Search among crystals that contain calcium for a target minimum direct gap

We look for a crystal among 12 crystals that contain calcium with a minimum direct gap of 3.68 eV, to within 0.10 eV. Each run covers one candidate, with LDA in VASP 6.6.1. The crystal structures were relaxed beforehand with PBE+D3(BJ).

For guidance, the table gives the mean atomic mass of every candidate, already known.

```
candidate   structure  mean atomic mass (u)
CaSnF4         P4/nmm                  39.1
Ca2CdSnF8        P4mm                  38.6
CaGeF4         P4/nmm                  31.4
CaPb3I8         P-3m1                 139.7
Ca2CdSnCl8       P4mm                  49.6
CaCdI4           C2/m                 110.0
CaPbF4         P4/nmm                  53.9
CaCdCl4          C2/m                  49.0
CaAsTe3           R-3                  99.6
CaCdBr4          C2/m                  78.7
CaBiS2F        P4/nmm                  66.4
Ca2SnPbF8        P4mm                  46.5
```

Earlier results for crystals that contain calcium show that those with a higher mean atomic mass mostly have a smaller minimum direct gap. This guides the choice.

1. The first candidate is CaBiS2F, with a minimum direct gap of 0.70 eV.
2. Since the value is too low, we pick CaGeF4, whose mean atomic mass is lower at 31.4 u. The result is 4.08 eV.
3. A linear estimate from the last two results places the target near a mean atomic mass of 35.5 u. The closest remaining candidate is Ca2CdSnF8, at 38.6 u, which gives 3.08 eV.

The search has ended without a match. The results so far and the search rule put the wanted mean atomic mass between 31.4 u and 38.6 u, but no untried candidate falls in that range. The closest result came from CaGeF4, with 4.08 eV.